Which biaxial strain in the (111) plane brings the strain normal to the plane of Sc2Ge2O7 (Fd-3m) to -1.3 %? We accept anything within 0.1 %. To find out, we run PBEsol in GPAW. Nothing between the listed points is computed. The available settings are -1.6, -0.8, +0.8 and +1.6 %.

First try: -1.6 %. That gives 1.3 %. Right now we are too high. From physics, a crystal that is stretched in a plane usually gets thinner across it. So the next run should use +0.8 %. That run gives -0.6 %. The last two runs define a straight line. That line reaches the target around +1.68 %. So we go to +1.6 %, which gives -1.2 %. This meets the target -1.3 % within the tolerance. No more runs are needed.